How we picked a crystal by its effective hole mass from crystals that contain scandium

We had 10 crystals that contain scandium and wanted one with an effective hole mass of 0.81 mₑ, give or take 0.08 mₑ. Each candidate took its own PBEsol calculation in SIESTA, one after the other. We did not relax the structures in these runs. That had been done beforehand with PBE. From earlier calculations we already had the band gap of each candidate, listed below.

| candidate | structure | band gap (eV) |
|---|---|---|
| YScInN3 | Imm2 | 1.085 |
| ScZnGaO4 | Imma | 2.522 |
| LaScO3 | P3m1 | 3.429 |
| ScZnInO4 | R3m | 1.752 |
| Sc3InO6 | Cm | 3.249 |
| Sc4InN5 | R-3m | 0.415 |
| LuScTa2O8 | P2 | 3.925 |
| YSc3InN5 | R3m | 0.444 |
| ScInN2 | Amm2 | 0.813 |
| Sc2Zn2CdO6 | R3m | 1.310 |

Earlier results for crystals that contain scandium showed that those with a larger band gap mostly had a larger effective hole mass. We used that to guide the choice.

First up was ScZnGaO4. Its effective hole mass was 1.32 mₑ. Since the result was above the target, we moved to a smaller band gap and took ScZnInO4 (1.752 eV), which gave 0.76 mₑ. So this crystal was the one, and the search ended.